## Adjusting uniaxial strain along z to reach a target energy above the undeformed crystal for MoTe2 (P6_3/mmc)

This section describes a search for the uniaxial strain along z at which the calculated energy above the undeformed crystal of MoTe2 (P6_3/mmc) equals 3.8 meV/atom within 0.3 meV/atom. All runs used PBEsol as implemented in the unnamed code. Runs are available at +0.6, +1.2, +1.8, +2.4 and +3 % and at no other settings.

We began at +1.2 %, which yields 1.0 meV/atom. Because the energy rises as the crystal is deformed further, a result that is too low points towards +2.4 %. The calculation at that setting gives 3.7 meV/atom. As this falls within the tolerance, the search stops, having taken two runs in total.